The question here is at which strain along [1-100] under uniaxial stress the volume per atom of AsI3 (R-3) comes to 38.27 Å³, to within 0.05 Å³. Calculations with r2SCAN+D3(BJ) in GPAW are used to find it. For this question, results are available only for -1.6, -0.8, 0, +0.8 and +1.6 %.

At -1.6 %, the first calculation yields 37.83 Å³. We know that stretching a crystal usually gives it more volume. With the current value too low, this points to 0 % as the next setting, and the run there gives 38.29 Å³. With this, the target of 38.27 Å³ is met within the tolerance, and we stop. To hit 38.27 Å³ exactly, interpolation between the runs suggests a setting of about -0.070 %.